**Finding a crystal with a specified electron affinity among films with (010) faces that contain oxygen**

Among 10 films with (010) faces that contain oxygen, we seek one with an electron affinity of 6.7 eV within 0.2 eV. The calculations use PBE as implemented in CP2K 2026.2, one candidate at a time. Structural relaxation preceded these calculations and used r2SCAN.

Known values of the band gap, from earlier calculations, are listed for each candidate in the table.

```
candidate	crystal structure	film	band gap (eV)
Ta2O5(010)	Cmmm	6.6 Å	1.9
ZrHfO4(010)	Pmmn	5.3 Å	2.5
PbSO3(010)	P2_1/m	5.3 Å	3.4
La3LuO6(010)	Cm	3.8 Å	2.7
NbVO5(010)	Cm	9.2 Å	1.7
YNbO4(010)	Imm2	6.6 Å	4.0
ZrO2(010)	P2_1/c	7.8 Å	2.1
NbAlO4(010)	Pbcn	5.6 Å	3.9
TiGeO4(010)	Cmmm	9.8 Å	0.8
ZrGeO4(010)	Cmmm	6.7 Å	1.8
```

Previous results on films with (010) faces that contain oxygen indicate that the electron affinity is mostly smaller where the band gap is larger. The search relies on this trend.

We start with YNbO4(010), which gives 2.7 eV.

The value lies below the target, so we move to a smaller band gap. NbVO5(010) has 1.7 eV and gives 5.1 eV.

The result undershoots. A smaller band gap should help, so we take TiGeO4(010) (0.8 eV). It returns 6.6 eV.

The search is complete after three runs, as this crystal meets the target within the tolerance.